The target is a mean nearest-neighbour distance of 2.03 Å for GaIn3O6 (R3), within 0.02 Å. The setting to vary is share of In replaced by Al. Each run uses SevenNet-l3i5 in SevenNet. The settings at which a calculation may be performed are restricted to 0, 33.3, 66.7 and 100 %.

The search begins at 0 %. There the value is 2.08 Å.

An end setting was tried first, and the value was too high. The remaining settings all lie on one side of it. Next comes 66.7 %, which gives 1.93 Å.

Draw a straight line through the last two results. It meets the target near 22 %. The closest setting is 33.3 %, which gives 2.00 Å.

Here the search stops without success. The results for 0 % and 33.3 % lie on either side of 2.03 Å. No setting sits between these two. Neither result falls within the tolerance. Of the two, 33.3 % is closer, giving 2.00 Å. A linear estimate places the target near 21 %.